You wanted to know which of the 11 films that contain cadmium has an ionisation energy of 5.72 eV, within 0.02 eV. Since the ionisation energy has to be calculated for one candidate at a time, I ran them one after another with LDA in GPAW. Earlier calculations give the mean nearest-neighbour distance for every candidate, and I have collected these in the following table.

```
candidate	crystal structure	film	mean nearest-neighbour distance (Å)
ZnCdPF(11-20)	P-6m2	4.0 Å	2.241
Zn2CdSe3(11-20)	P3m1	8.1 Å	2.400
CdTe(10-10)	–	12 Å, Te at the surface	2.737
ZnCd2SeS2(010)	Cm	8.0 Å	2.342
Cd3Te2S(10-10)	–	12 Å, S at the surface	2.613
CdF2(110)	fluorite	7.5 Å	2.238
CdHgTeS(11-20)	P3m1	8.7 Å	2.526
CdS(001)	rock salt	10.8 Å	2.617
Cd3Se2S(10-10)	–	11 Å, S at the surface	2.499
CdSe(10-10)	wurtzite	3.7 Å	2.529
Cd2TeSe(11-20)	P3m1	6.6 Å	2.600
```

The choice was guided by earlier results for films that contain cadmium, where those with a larger mean nearest-neighbour distance mostly have a lower ionisation energy. My first choice was ZnCdPF(11-20), and its ionisation energy turned out to be 5.83 eV. To bring the value down, the next candidate needed a larger mean nearest-neighbour distance, so I took ZnCd2SeS2(010) (2.342 Å), which gave 6.01 eV. The result for ZnCd2SeS2(010) moved away from the target, against the rule of thumb, so the mean nearest-neighbour distance is clearly not all that counts. I carried on with the search from there. Being too high, the result pointed to a crystal with a larger mean nearest-neighbour distance. That was Zn2CdSe3(11-20), at 2.400 Å, with a result of 5.85 eV. A linear estimate from the last two results gives a mean nearest-neighbour distance of roughly 2.447 Å, so I took Cd3Se2S(10-10), the nearest of those left at 2.499 Å, and got 5.97 eV. Against expectation, the value for Cd3Se2S(10-10) drifted away from the target, a sign that the mean nearest-neighbour distance is not all that matters. I went on searching. Being too high, the result pointed to a crystal with a larger mean nearest-neighbour distance. That was CdSe(10-10), at 2.529 Å, with a result of 5.72 eV. That matches 5.72 eV, so this crystal is the one the search was after.